## Search over share of Al replaced by Ga for a target band gap of LiAlO2 (R-3m)

Calculations with DD-RSH-CAM in VASP are used to find the share of Al replaced by Ga at which the band gap of LiAlO2 (R-3m) comes to 9.0 eV, within 0.1 eV. The structures used here had been relaxed beforehand with PBEsol. Calculations can be carried out only at the following settings: 0, 33.3, 66.7 and 100 %.

A first run was made at 66.7 %, giving 8.2 eV. As the value is too low and the direction could not yet be judged, a second run was carried out at 33.3 %. A value of 9.1 eV was obtained. The value is accepted, since it falls within the tolerance of the target. The search ends after two runs.